# Looking through crystals that contain gold for a given net spin moment per atom

The question is which of 10 crystals that contain gold has a net spin moment per atom of 3.0 μB, within 0.1 μB. We calculate the net spin moment per atom with PBE+U in VASP, one candidate at a time.

So before starting, here is the volume per atom of each candidate, as found in earlier calculations.

```
candidate	volume per atom (Å³)
K2CrAuF8 (Immm)	17.0
GdAu4Si2 (P4_2/mmc)	18.7
Gd3AuB4 (Immm)	17.0
GdBe6AlAu3 (R-3c)	14.6
CoAuSnF7 (Cmcm)	14.0
Li3Mn2AuO4 (Fddd)	12.3
EuCo9Au4 (I4/mcm)	15.1
Eu2InAu2 (P4/mbm)	27.7
V3MnAu4O12 (Cm)	14.0
MnAu2F6 (P4_2/mnm)	15.4
```

For crystals that contain gold, the volume per atom and the net spin moment per atom have mostly risen together in earlier results: a larger volume per atom, a larger net spin moment per atom. That tells us where to look next.

Let's begin with Li3Mn2AuO4. Its net spin moment per atom is 0.0 μB. Too low. We go to a larger volume per atom and take Eu2InAu2, whose volume per atom is 27.7 Å³. That gives 2.9 μB. That meets the target: Eu2InAu2 gives 2.9 μB, after two runs in total.